Calculations with LDA in GPAW were used to find the biaxial strain in the (0001) plane giving SiGe7Sn4 (P3m1) a volume per atom of 25.79 Å³, within 0.06 Å³. Runs were possible only at the following settings: -1.6, -0.8, 0, +0.8 and +1.6 %.

The first run, at 0 %, gave 25.50 Å³.

Because stretching a crystal usually gives it more volume and the value so far was too low, the setting +0.8 % was tried next. It gave 25.82 Å³. That met the target of 25.79 Å³ within the tolerance, so the search stopped.